Selection of a crystal from crystals of four elements by its effective hole mass

For 9 crystals of four elements, the aim is to find one with an effective hole mass of 0.4 mₑ (tolerance 0.1 mₑ). The effective hole mass was obtained one candidate at a time, using RPBE in Quantum ESPRESSO. Prior to these calculations, the geometries were relaxed using another method, PBEsol.

From earlier calculations, minimum direct gap is available for every candidate and is given in the table below.

```
candidate            minimum direct gap (eV)
ZrTiGe2O6 (I4mm)                         2.7
Cs2LiBiBr6 (Fm-3m)                       3.4
Al2Ga2InP5 (R3m)                         1.4
Zn3HgSeS3 (P3m1)                         1.0
YV2BiO8 (I-4)                            2.5
MgAlInO4 (R3m)                           3.0
TiHgB2O6 (R-3)                           2.5
Li2TaNbO6 (R-3)                          3.1
K3Mo2IO7 (P6_3/mmc)                      2.9
```

Earlier results for crystals of four elements indicate that those with a larger minimum direct gap mostly have a larger effective hole mass, and the choice was guided by this. K3Mo2IO7 was calculated first and gives 6.0 mₑ. Too high a value is obtained, so the search moves to a smaller minimum direct gap. Al2Ga2InP5, at 1.4 eV, gives 0.3 mₑ. This crystal meets the tolerance and is the one that was looked for.